**Adjustment of pressure to set the lattice parameter c of TaB2 (P6/mmm)**

The lattice parameter c of TaB2 (P6/mmm) was to be brought to 3.3118 Å, within 0.0010 Å, by choice of the pressure. The runs used PBE in VASP 6.6.1. Runs were possible only at the following settings: 0, 2, 4 and 6 GPa.

The first run, at 0 GPa, gave 3.3299 Å. The result up to this point was too high, and pressure usually shortens the lattice parameters. The search therefore went on with 4 GPa, which gave 3.3125 Å. This was within the tolerance, and the search ended after two runs.